**The share of Ga replaced by Al at which Li2GaRh (F-43m) reaches a set lattice parameter a**

The target is a lattice parameter a of 5.955 Å for Li2GaRh (F-43m), with a tolerance of 0.001 Å. The setting varied is the share of Ga replaced by Al. Each run uses PBEsol in GPAW 26.7.0. Calculations are available only at 0, 25, 50, 75 and 100 %.

The first run is at 75 %. It gives 5.960 Å.

This value is too high. One run does not show which way to go. A second run is therefore made at 100 %. It gives 5.965 Å.

A linear estimate from the last two runs puts the target near 50 %. The closest setting that can be used is 50 %. The run there gives 5.955 Å.

This meets the target. At 50 % the value is 5.955 Å. The search took three runs.